At what biaxial strain in the (110) plane is the density of InP (zinc blende) equal to 4.49 g/cm³, within 0.01 g/cm³? We answer with vdW-DF-cx runs in SIESTA. The search is restricted to -1.2, 0, +1.2 and +2.4 %, since no other settings can be run.

Run 1, at 0 %, gives 4.64 g/cm³.

So far the result is too high, and stretching a crystal usually lowers its density. This points to +2.4 %, which gives 4.49 g/cm³.

This is within the tolerance, and the search stops here, after two runs.